Search for the biaxial strain in the (0001) plane that gives NbW3Te4S4 (P3m1) the wanted density

The aim is to find the biaxial strain in the (0001) plane at which NbW3Te4S4 (P3m1) has a density of 7.891 g/cm³ (within 0.020 g/cm³), using r2SCAN+D3(BJ) calculations carried out with VASP 6.6.1. Runs are restricted to -1.2, 0, +1.2 and +2.4 %.

The search begins at 0 %, where the result is 8.200 g/cm³.
So far the result is too high, and stretching a crystal usually lowers its density. The search therefore moves to +2.4 %, where the value is 7.893 g/cm³.
The result meets the target of 7.891 g/cm³ within the tolerance, which ends the search.